Which of 8 films with (001) faces that contain oxygen reaches an electron affinity of 4.2 eV, within 0.1 eV? We answer this with LDA in SIESTA, calculating one candidate at a time. The crystal structures come from an earlier relaxation with r2SCAN. Earlier calculations supply these values of the band gap for the candidates:

```
candidate,crystal structure,film,band gap (eV)
KTcO4(001),I4_1/a,6.3 Å,3.466
In2O3(001),C2/m,19.8 Å,0.612
Ge2SnO6(001),C2/c,7.9 Å,0.878
YNbO4(001),P2/c,10.5 Å,3.423
MgHf2O5(001),Cmcm,15.5 Å,3.845
LiNbO3(001),C2/c,19.6 Å,2.630
TiO2(001),rutile,5.9 Å,2.622
Al4GeO8(001),C2/m,15.1 Å,2.001
```

The search draws on a trend from earlier results: films with (001) faces that contain oxygen with a larger band gap mostly have a smaller electron affinity.

We start with MgHf2O5(001), whose electron affinity comes out as 1.8 eV.

The result falls short of the target. We pick Al4GeO8(001), with a smaller band gap of 2.001 eV, and obtain 4.9 eV.

The last two results, joined by a straight line, point to a band gap of about 2.417 eV. Of the candidates left, TiO2(001) lies closest with 2.622 eV. It gives 4.2 eV.

The result falls within the tolerance of the target, so this crystal is the one sought, found after three runs.